Using PBEsol+D3(BJ) in SIESTA, I compute the minimum direct gap of one candidate after another among 15 crystals that contain selenium until one is at 2.19 eV to within 0.10 eV.

Here is the formation energy of each candidate, as known from earlier work:

```
candidate           formation energy (eV/atom)
Mg6Cd2SeS7 (Cm)                         -1.274
Zn3HgSe2S2 (Pmm2)                       -0.549
Mg3BeHg3Se7 (R3m)                       -0.616
Ga2TeSe (P-3m1)                         -0.374
MgBeSe2 (P6_3mc)                        -0.826
Ga2In2TeSe3 (Pm)                        -0.416
Mg4CdSe3S2 (I-4m2)                      -1.174
MgCd4Se5 (I-4m2)                        -0.629
Mg2SeS (P3m1)                           -1.350
ZnHgSe2 (P-4m2)                         -0.317
AlHgAsSe (R3m)                          -0.319
Al2SeS (Cm)                             -0.790
Cd4HgSe5 (I-4m2)                        -0.419
ZnCd4Se5 (I-4m2)                        -0.479
Zn2HgSeS2 (Cm)                          -0.634
```

I go by a trend among crystals that contain selenium: a higher formation energy usually comes with a smaller minimum direct gap.

Starting with Al2SeS, I get a minimum direct gap of 1.49 eV. To bring the value up I chose Mg4CdSe3S2, whose formation energy of -1.174 eV/atom is lower. Its result is 2.16 eV. This is within tolerance, so the search ends here after two runs.